The question here is at which biaxial strain in the (0001) plane the volume per atom of CdPbSe2 (R-3m) reaches 26.305 Å³, within 0.060 Å³. We answer it with calculations using SevenNet-0 in SevenNet. Keep in mind that runs exist for -1.5, 0, +1.5 and +3 % only.

Starting at 0 %, we obtain 26.707 Å³.

Given that the value is too high and that stretching a crystal usually gives it more volume, the appropriate next setting is -1.5 %. It yields 26.295 Å³.

With this result the target of 26.305 Å³ is met, and the search ends.